This search looks for the biaxial strain in the (111) plane at which the density of SrTiO3 (cubic perovskite) equals 5.163 g/cm³ within 0.020 g/cm³. Each run is a rigid-ion Morse calculation in LAMMPS 22 Jul 2025. In this workflow I am limited to the settings -4.5, -3, -1.5 and 0 %.

Starting at −3 %, I get 5.280 g/cm³. The value so far is too high. Since stretching a crystal usually lowers its density, I moved to 0 %, which gave 5.048 g/cm³. A straight line through the last two runs reaches the target at about −1.5 %. The nearest available setting is −1.5 %, which gives 5.163 g/cm³. The value is within the tolerance, which completes the search in three runs.